Search among tin-doped crystals that contain germanium for a target maximum gap near the Fermi level

This section records a search among 9 tin-doped crystals that contain germanium for one with a maximum gap near the Fermi level of 0.598 eV, within 0.100 eV. Each candidate was calculated in turn with PBEsol in the unnamed code.

Earlier calculations give the change in volume per atom of all candidates, as listed below.

| candidate | crystal structure | defect | change in volume (%) |
|---|---|---|---|
| MgCoGeO4 | Imma | Sn-doped, cell of 28 atoms | 2.799 |
| In2SiGeO7 | Cm | Sn-doped, cell of 44 atoms | 1.435 |
| Sc2Ge2Te4Se | Cm | Sn-doped, cell of 36 atoms | 1.255 |
| Sc2Ge2O7 | C2/m | Sn-doped, cell of 33 atoms | 1.852 |
| Ge | P4_32_12 | Sn-doped, cell of 48 atoms | 0.897 |
| Ag2GeS3 | Cmc2_1 | Sn-doped, cell of 36 atoms | 1.496 |
| ZnGeN2 | Pna2_1 | Sn-doped, cell of 32 atoms | 2.195 |
| Mg2GeO4 | spinel | Sn-doped, cell of 56 atoms | 1.513 |
| GeTe | R3m | Sn-doped, cell of 54 atoms | 0.728 |

For tin-doped crystals that contain germanium, earlier results indicate that a larger change in volume per atom mostly goes with a larger maximum gap near the Fermi level, and I chose the candidates with this in mind.

For the first candidate, Sn-doped GeTe, the maximum gap near the Fermi level is 0.423 eV.

Too low, so I looked for a larger change in volume per atom and took Sn-doped Ge (0.897 %). The result is 0.570 eV.

This crystal meets the target of 0.598 eV, and I ended the search here.